A crystal with a chosen effective electron mass, picked from crystals that contain oxygen

Search over 11 crystals that contain oxygen for an effective electron mass of 0.38 mₑ, within 0.03 mₑ. Method: PBEsol. Program: GPAW. One candidate per run. Earlier calculations give the band gap of each candidate:

```
candidate          structure  band gap (eV)
K2TeOF4                 Cmcm          4.903
SiGeSn2O8               P2/m          1.475
HfZnO3                   R32          3.289
Sc3InO6                   Cm          3.525
KBaNbPbO6              F-43m          1.516
ZrHfGeSnO8                Pm          2.041
AlBiO3      cubic perovskite          1.524
MnGeO3                   R-3          0.950
SnSiO4                P6_3mc          2.979
Ca2HfSnO6               P4mm          3.275
NaTi2BiO6              I-42m          2.180
```

Earlier results for crystals that contain oxygen show that a larger band gap mostly goes with a larger effective electron mass. This guides the choice. Run 1 is MnGeO3. Its effective electron mass comes out as 0.31 mₑ. Too low. Next is a crystal with a larger band gap, SiGeSn2O8 at 1.475 eV. Result: 0.23 mₑ. For SiGeSn2O8, the value moved the wrong way. The band gap is not the only factor. The search goes on. Since the result lies below the target, I choose a candidate with a larger band gap. It is ZrHfGeSnO8 (2.041 eV), and the result is 0.38 mₑ. This is the one that was looked for, with the target of 0.38 mₑ met.